We want to find, among 10 crystals of three elements, one with an effective electron mass of 0.272 mₑ, give or take 0.009 mₑ. I calculate the effective electron mass with optB86b-vdW in VASP for one candidate after the other. The structures used here come from an earlier relaxation with PBEsol, not with the method used for these values. Earlier calculations give the band gap for every candidate, as follows:

```
candidate	band gap (eV)
AlGaO3 (Cm)	3.3
SiSn3O8 (Pmm2)	1.4
MgZn2O3 (P3m1)	1.3
InAlN2 (R3m)	0.9
In2SeS (Pmn2_1)	0.6
AlInO3 (Cm)	1.8
ScInO3 (R32)	3.0
In4Te3S3 (P1)	0.9
Lu3InN4 (I4/mmm)	0.7
SnPb5O8 (P4_22_12)	1.4
```

In earlier results for crystals of three elements, the ones with a larger band gap were mostly also the ones with a larger effective electron mass, and that guided the order of the search.

Starting with In2SeS, the result was 0.226 mₑ. The result lies below the target. The next candidate was MgZn2O3, with a larger band gap of 1.3 eV, and it gave 0.231 mₑ. The value is too low, so the next choice was AlInO3, whose band gap is larger at 1.8 eV. It came out at 0.276 mₑ. Since that is close enough to 0.272 mₑ, this crystal is the one the search was meant to find, and the search ends after three runs.